### The volume per atom of crystals that contain cobalt and the selection of a candidate

We looked for a crystal with a volume per atom of 12.2 Å³, within 0.6 Å³, among 14 crystals that contain cobalt. Each candidate was calculated in turn with PBE in VASP 6.6.1.

The mean atomic mass of each candidate was already known and is listed in the following table.

| candidate | mean atomic mass (u) |
|---|---|
| Zr2CoAsP (P6_3/mmc) | 69.46 |
| NbCoAs (Pnma) | 75.59 |
| Zr5CoSb9 (P4/n) | 107.39 |
| Dy3CoHg2 (Fd-3m) | 157.94 |
| Fe2Co3Ni (P3m1) | 57.86 |
| Nb3Co4B5C2 (Cmcm) | 42.32 |
| CoNi2Pt (P4mm) | 92.85 |
| TiV2Co9 (R3m) | 56.68 |
| ZnGa11Co4 (P2/m) | 66.75 |
| Co3Ag2B2 (Pbam) | 59.17 |
| HoTiCo11 (Imm2) | 66.24 |
| K3Ca3CoSb4 (P6_3mc) | 71.23 |
| SmYCo10 (Pmmm) | 69.05 |
| BeCo (CsCl type) | 33.97 |

Previous results had indicated that, among crystals that contain cobalt, a higher mean atomic mass usually meant a larger volume per atom, and candidates were chosen with this in view.

Starting with Nb3Co4B5C2, the calculation gave 9.3 Å³.

The value lay below the target. The next candidate therefore had a higher mean atomic mass: TiV2Co9, with 56.68 u, which gave 11.0 Å³.

By a linear estimate through the last two results, the target lay at a mean atomic mass of about 66.82 u. Of those not yet calculated, ZnGa11Co4, at 66.75 u, came closest. It gave 15.9 Å³.

A straight line through the last two results put the target at a mean atomic mass of about 59.15 u. Of the candidates left, Co3Ag2B2 came nearest, at 59.17 u, and it gave 10.8 Å³.

As the value was below the target, HoTiCo11 was calculated next, having a higher mean atomic mass, 66.24 u. It gave 12.4 Å³.

The crystal examined last was accordingly the one being looked for.